Calculations with Elk at the LDA level are applied to 8 crystals of two elements, one at a time, to find a crystal whose minimum direct gap is 2.30 eV within 0.20 eV. The geometries entering these calculations stem from an earlier relaxation with r2SCAN. The table below gives the mean atomic mass of each candidate, which is known beforehand.

```
candidate    structure  mean atomic mass (u)
SrCl2             Pnnm                  52.8
HfC        zinc blende                  95.3
MgO          rock salt                  20.2
AgBr         rock salt                  93.9
LiBr       zinc blende                  43.4
PbSe         rock salt                 143.1
SrS          rock salt                  59.8
CaF2            rutile                  26.0
```

The choice of candidates was guided by earlier results for crystals of two elements, in which a higher mean atomic mass is mostly accompanied by a smaller minimum direct gap.

LiBr is taken as the first candidate and yields 4.64 eV. Too high a result leads next to AgBr, whose mean atomic mass of 93.9 u is higher, and the calculation gives 2.24 eV. As this result meets the target within the tolerance, this crystal is the one being looked for, and the search was complete after two runs.